At which biaxial strain in the (110) plane does Sc5In2N7 (I4/mmm) have a density of 5.34 g/cm³, to within 0.01 g/cm³? We address this with MACE-MPA-0 calculations in MACE. Only the settings -2, -1, 0, +1 and +2 % were available for the runs.

We begin at +1 %. The result is 5.41 g/cm³.

The value obtained so far is too high. Since stretching a crystal usually lowers its density, the search moves to +2 %. This run gives 5.34 g/cm³. The result falls within the tolerance. In total, the search took two runs.